Finding a crystal with a given minimum direct gap among crystals of space group Pmc2_1

We look for a crystal with a minimum direct gap of 1.277 eV, within 0.020 eV, among 8 crystals of space group Pmc2_1. Each candidate is calculated separately with r2SCAN+rVV10, using VASP 6.6.1. Before these calculations, all structures were relaxed with rev-vdW-DF2.

The mean atomic mass is already known for each candidate and is listed in the following table.

| candidate | mean atomic mass (u) |
|---|---|
| WCl2O2 | 57.35 |
| GeSnS2 | 63.86 |
| TiWO5 | 44.53 |
| HfWO5 | 63.19 |
| WMoTe3S | 115.77 |
| ZrWO5 | 50.72 |
| SrGeS2 | 56.09 |
| Ge2SeS | 64.07 |

In earlier results for crystals of space group Pmc2_1, candidates with a higher mean atomic mass have mostly had a smaller minimum direct gap. This is used here to narrow the choice.

The search starts with WMoTe3S. Its calculated minimum direct gap is 0.923 eV. Since the last result is too low, Ge2SeS is chosen next for its lower mean atomic mass of 64.07 u. The calculation gives 1.278 eV. This crystal is therefore the one that was looked for, and the search ends here.